Which of 16 films with (11-20) faces has a surface energy of 1.099 J/m², within 0.070 J/m²? The surface energy is calculated for one candidate at a time with EAM in LAMMPS.

The table below lists the mean nearest-neighbour distance for each candidate. These values come from earlier calculations.

```
candidate        crystal structure   film  mean nearest-neighbour distance (Å)
CoAg(11-20)                WC type  9.3 Å                                2.540
TiAl4(11-20)                  R-3m  7.3 Å                                2.717
AlCu2Ag2(11-20)                R3m  7.0 Å                                2.616
NiCu(11-20)                   R-3m  8.6 Å                                2.489
FePd(11-20)                   R-3m  8.2 Å                                2.581
CoNiCu(11-20)                 P3m1  6.2 Å                                2.471
Co2Ni2Pt(11-20)                R3m  5.1 Å                                2.469
AlAg(11-20)                WC type  8.9 Å                                2.768
CoNiPt(11-20)                 P3m1  4.0 Å                                2.492
Ru(11-20)                      hcp  5.4 Å                                2.649
Ni(11-20)                      hcp  6.2 Å                                2.463
ZrAl(11-20)                WC type  7.7 Å                                2.973
Al2CuAg(11-20)                 R3m  7.2 Å                                2.661
AlCoCu(11-20)                 P3m1  6.7 Å                                2.521
Al6Ag(11-20)                   R-3  3.8 Å                                2.701
AuPd(11-20)                   R-3m  7.1 Å                                2.701
```

The choice is guided by earlier results for films with (11-20) faces. In these, the crystals with a larger mean nearest-neighbour distance mostly have a lower surface energy. Candidate 1 is AlCoCu(11-20), with a calculated surface energy of 1.615 J/m². This is too high, so the next candidate should have a larger mean nearest-neighbour distance. We take AlCu2Ag2(11-20), whose mean nearest-neighbour distance is 2.616 Å. It gives 1.256 J/m². Linear estimate: a mean nearest-neighbour distance of about 2.658 Å. Nearest candidate left: Al2CuAg(11-20), with 2.661 Å. Result: 1.219 J/m². From the last two results, a straight line points to a mean nearest-neighbour distance near 2.807 Å. AlAg(11-20) is nearest among those left, with 2.768 Å, and gives 1.117 J/m². This result is within the tolerance, so this is the crystal being sought.